To find a lattice parameter c of 3.801 Å within 0.050 Å among 10 crystals of space group Cmmm that contain phosphorus, the candidates are calculated one by one with PBEsol in the unnamed code.

Each candidate's mean atomic mass is known in advance and appears in the following table.

```json
[
  {"candidate": "NbPO4", "mean atomic mass (u)": 31.3},
  {"candidate": "TaPO4", "mean atomic mass (u)": 46.0},
  {"candidate": "GaIn3P4", "mean atomic mass (u)": 67.3},
  {"candidate": "In4SbAs2P", "mean atomic mass (u)": 95.2},
  {"candidate": "Al4SbAs2P", "mean atomic mass (u)": 51.3},
  {"candidate": "VPO4", "mean atomic mass (u)": 24.3},
  {"candidate": "Al2In2SbAs2P", "mean atomic mass (u)": 73.3},
  {"candidate": "BiPO4", "mean atomic mass (u)": 50.7},
  {"candidate": "SbPO4", "mean atomic mass (u)": 36.1},
  {"candidate": "VPF", "mean atomic mass (u)": 33.6}
]
```

Among crystals of space group Cmmm that contain phosphorus, a higher mean atomic mass mostly goes with a larger lattice parameter c, according to earlier results. The search makes use of this.

Starting with VPO4, the lattice parameter c is found to be 2.653 Å. Because the result is too low, GaIn3P4 is calculated next. Its mean atomic mass of 67.3 u is higher, and it yields 3.788 Å. GaIn3P4 meets the target with 3.788 Å, after two runs.